I ran LDA in Quantum ESPRESSO to find the pressure at which GaAlN2 (P-4m2) reaches a lattice parameter c of 4.3129 Å. The tolerance was 0.0050 Å. At the moment the only settings I can compute are 0, 4, 8, 12 and 16 GPa.

At 0 GPa, the first result is 4.3895 Å. The current value is too high. The relevant fact here is that pressure usually shortens the lattice parameters. Following it, the next setting is 4 GPa. That run gives 4.3611 Å. A linear estimate through the last two runs points to about 10.8 GPa. 12 GPa is the nearest setting available, and it gives 4.3101 Å. That is close enough to the target of 4.3129 Å, and I stopped there.